The task: find the strain along the line at right angles to a shortest lattice vector under uniaxial stress at which WMoSeS3 (single layer) has a mean nearest-neighbour distance of 2.409 Å, give or take 0.001 Å. Each trial is a Stillinger-Weber calculation run in LAMMPS 22 Jul 2025. Only the settings -1.6, -0.8, 0, +0.8 and +1.6 % are open to us, so we work with these.

As a starting point we take 0 %, which gives 2.405 Å. The current value is too low, and stretching a crystal usually moves its atoms apart. Both together point to +1.6 % as the next setting. Running it gives 2.413 Å.

Using a linear estimate through the last two points gives about +0.80 %. The nearest setting is +0.8 %, and there the value is 2.409 Å. That is within the tolerance of the target, so no further runs are needed.